Which of the films that contain caesium has the wanted ionisation energy

We look among 15 films that contain caesium for one whose ionisation energy is 2.408 eV, to within 0.200 eV. Each candidate is calculated separately with PBEsol in GPAW. For every candidate, the band gap is available from earlier calculations. They are listed below.

```
candidate       crystal structure                    film  band gap (eV)
Cs2O(11-20)                  R-3m                  10.3 Å            0.8
CsInO2(11-20)            P6_3/mmc                   8.5 Å            1.6
CsHClF(010)                  Ima2                   3.4 Å            5.0
CsGaSe3(010)               P2_1/c                  19.2 Å            1.8
CsKBr2(11-20)                   –  7 Å, Cs at the surface            3.9
Cs2BrCl(11-20)               R-3m                   7.5 Å            3.8
Cs2NaScI6(110)              Fm-3m                   8.4 Å            2.5
CsKCl2(110)                     –  9 Å, Cs at the surface            4.0
Cs3I2Br(110)               P4/mmm                   9.4 Å            3.5
Cs2SnF6(11-20)              P-3m1                  12.6 Å            5.2
CsRbNiF6(110)               F-43m                  12.3 Å            1.5
CsVBr3(11-20)            P6_3/mmc                   7.5 Å            0.3
Cs2PtC2(11-20)              P-3m1                   8.4 Å            0.7
Cs2RbKS6(010)                  Cm                  11.4 Å            1.4
CsLuS2(11-20)                R-3m                   4.0 Å            2.9
```

For films that contain caesium, earlier results point one way: a larger band gap mostly comes with a higher ionisation energy. The choice of candidate follows this.

The first run, for CsRbNiF6(110), gives 7.430 eV. Since that is too high, we pick a crystal with a smaller band gap, namely Cs2PtC2(11-20) at 0.7 eV. It gives 2.299 eV. That fits, so the search stops with this crystal after two runs.